## The substitution energy across antimony-doped crystals: looking for a given value

Among 14 antimony-doped crystals, one with a substitution energy of 6.5 eV is wanted. Results within 0.2 eV count as a match. The substitution energy comes from PBEsol calculations in the unnamed plane-wave code, done for one candidate after another. The next table shows one value per candidate. It is the distance to the site's neighbours, taken from earlier calculations.

```
candidate    crystal structure                             defect  mean distance to neighbours (Å)
Sr4SnO6                   R-3c         Sb-doped, cell of 44 atoms                           2.1522
NiPt5SiGe3                Amm2         Sb-doped, cell of 30 atoms                           2.6421
In2SeS                       –  Sb-doped, sheet, cell of 32 atoms                           2.7501
Cd2SeS                   P-4m2         Sb-doped, cell of 32 atoms                           2.7201
Mg3Pb4Se4S3                R3m         Sb-doped, cell of 42 atoms                           2.9707
Ni4Si3Ge                    R3         Sb-doped, cell of 32 atoms                           2.5611
Hf5Ge3                P6_3/mcm         Sb-doped, cell of 32 atoms                           2.9587
Si2GeSnC2                 Imm2         Sb-doped, cell of 30 atoms                           2.1156
SiGe3Sn2                  P3m1         Sb-doped, cell of 24 atoms                           2.7418
CoCu2SnS4                I-42m         Sb-doped, cell of 32 atoms                           2.6249
MgSiO3                    C2/c         Sb-doped, cell of 60 atoms                           1.9869
ZrTaNb2N4                 P3m1         Sb-doped, cell of 32 atoms                           2.3576
GeSn2Te4                   P-1         Sb-doped, cell of 35 atoms                           3.0469
Cu2GeS3                   Imm2         Sb-doped, cell of 30 atoms                           2.5068
```

We use a trend to guide the search. For antimony-doped crystals, earlier results link a larger distance to the site's neighbours to a lower substitution energy in most cases. I started with Sb-doped In2SeS. The calculation gives 2.2 eV. The result falls short of the target. The next crystal needs a smaller distance to the site's neighbours. Sb-doped MgSiO3 fits this with 1.9869 Å. Its result is 6.5 eV. The target of 6.5 eV is met within the tolerance. The search over crystals took two runs.